Calculations with PBEsol in Quantum ESPRESSO are used to determine the biaxial strain in the (0001) plane at which ZnTe (P6_422) reaches a mean nearest-neighbour distance of 2.6631 Å, allowing a deviation of 0.0010 Å. Calculations are available only at 0, +0.75, +1.5 and +2.25 %, so the answer can be given only in terms of these settings.

Starting at 0 %, the first run returns 2.6608 Å.

It is established that stretching a crystal usually moves its atoms apart. As the value found up to this point is too low, the search continued at +1.5 %, where the calculation gave 2.6738 Å.

The target therefore lies between the results at 0 % and +1.5 %, so the next run is made at +0.75 %, between the two, and gives 2.6671 Å.

Since the target of 2.6631 Å falls between the results at 0 % and +0.75 %, two adjacent settings, and neither is within the tolerance, the search concludes without a match. The nearer of the two is 0 %, which gave 2.6608 Å, and a linear interpolation suggests that the target would be reached near +0.27 %.